For 8 crystals of space group P-3m1, the elastic constant C12 is computed candidate by candidate with MACE-MPA-0 in MACE until one reaches 73.20 GPa within 5.00 GPa.

Earlier calculations give the volume per atom of each candidate:

```
candidate	volume per atom (Å³)
LaBiO3	16.15
SrSi2Ge2	22.89
MnFe2	11.26
TiAl3Pt2	15.61
Zr2HfCN2	12.29
GdSc2InO6	12.45
CrMo2N3	9.51
Ti2NbCN2	10.14
```

Earlier results for crystals of space group P-3m1 show that a larger volume per atom mostly accompanies a lower elastic constant C12. This trend guides the choice of candidates.

The first candidate, Zr2HfCN2, gives an elastic constant C12 of 158.30 GPa. The next candidate, LaBiO3, has a larger volume per atom of 16.15 Å³, chosen because the last result was too high. Its result is 129.61 GPa. Since the result is too high, the next candidate has a larger volume per atom. SrSi2Ge2, with 22.89 Å³, gives 50.11 GPa. We find no crystal that meets the criterion. The expected volume per atom lies between 16.15 Å³ and 22.89 Å³, as inferred from the computed values and the rule used to select candidates. None of the candidates not yet computed has a volume per atom in that range. The closest computed value, 50.11 GPa, belongs to SrSi2Ge2.